The aim is to find which of 11 crystals of space group P6_3/mmc has an elastic constant C11 of 411.38 GPa, within 10.00 GPa. The elastic constant C11 is calculated for one candidate at a time with PET-OMAD-S in UPET 0.3.1. Values of volume per atom from earlier calculations are available for all candidates and are given below.

| candidate | volume per atom (Å³) |
|---|---|
| GaInO3 | 11.6 |
| Mg2Ag | 20.2 |
| Ti2GaSi | 16.5 |
| BaLiAs | 26.5 |
| SrAl2As2 | 24.4 |
| Ti3Al3C5 | 10.5 |
| GaInSe3 | 24.6 |
| TaC | 12.9 |
| HfBeSi | 13.8 |
| GaInS3 | 20.9 |
| AlMo3C2 | 12.1 |

For crystals of space group P6_3/mmc, a larger volume per atom has in earlier results usually been accompanied by a lower elastic constant C11. The next candidate was selected accordingly.

For the first candidate, SrAl2As2, the elastic constant C11 comes out as 110.63 GPa. The value falls short of the target. The next candidate therefore has a smaller volume per atom: Ti3Al3C5, at 10.5 Å³, which gives 412.66 GPa. Its value lies within the tolerance, and it is thus the crystal sought.